Searching crystals that contain oxygen for a wanted density

The task is to find, among 10 crystals that contain oxygen, a crystal whose density is 6.08 g/cm³ within 0.08 g/cm³. The calculations use r2SCAN in the unnamed plane-wave code. They are done one candidate at a time. We already know the mean atomic mass of every candidate. It is listed below:

| candidate | structure | mean atomic mass (u) |
|---|---|---|
| Zn3CdO4 | P-43m | 46.57 |
| LuVO4 | I4_1/amd | 48.32 |
| Ba2SrZr3O9 | Cmmm | 52.00 |
| Zr2NbO6 | P-3m1 | 41.26 |
| Ba2SrZr3O9 | Pmm2 | 52.00 |
| Lu3GaO6 | R3 | 69.06 |
| CaSnO3 | cubic perovskite | 41.36 |
| MgHgO2 | P3m1 | 64.22 |
| KNbWO6 | Imma | 45.76 |
| Ba2ZrPdO6 | Fm-3m | 56.83 |

We know something from earlier results. In crystals that contain oxygen, the density is mostly higher when the mean atomic mass is higher. The search uses this.

We start with CaSnO3. The result is 5.30 g/cm³.

The result is too low. Zn3CdO4 has a higher mean atomic mass, namely 46.57 u. It comes out at 6.04 g/cm³.

This is the crystal we wanted. No further candidates are needed.